The task is to find, among 17 crystals that contain gallium, one with a formation energy of -1.0209 eV/atom, within 0.0700 eV/atom. Candidates are calculated one by one with MACE-MPA-0 in MACE. The table lists the mean nearest-neighbour distance of each candidate from earlier calculations.

| candidate | structure | mean nearest-neighbour distance (Å) |
|---|---|---|
| GaB2Sb3 | P3m1 | 2.38 |
| YGa3N4 | P-6m2 | 2.08 |
| ScGaInN3 | Cm | 2.05 |
| Li2AlGaO4 | C222_1 | 1.84 |
| Ga5As2P2N | R3m | 2.28 |
| Ga2CoNi | P4/mmm | 2.51 |
| GaCuSe2 | P6_3/mmc | 2.35 |
| Ga2O3 | Cmcm | 1.97 |
| ScGa3 | Cu3Au type | 2.92 |
| Li2GaInO4 | P2/m | 2.11 |
| Ga3CuP2Se2 | P-4m2 | 2.40 |
| Ga3SbAsP | Imm2 | 2.48 |
| MgTi2Ga | I-4m2 | 2.81 |
| ScGaN2 | Pmmn | 2.14 |
| AlGa4InP6 | P3m1 | 2.41 |
| Ga2In3Sb4P | R3m | 2.67 |
| GaInTeSe | C2 | 2.71 |

Earlier results for crystals that contain gallium show that a larger mean nearest-neighbour distance mostly goes with a higher formation energy. This guides the choice among these candidates. The first candidate is Ga3CuP2Se2. Its formation energy comes out at -0.4552 eV/atom. This is too high. The next candidate should have a smaller mean nearest-neighbour distance. ScGaN2, at 2.14 Å, gives -0.9910 eV/atom. This crystal meets the target. No further candidates are needed.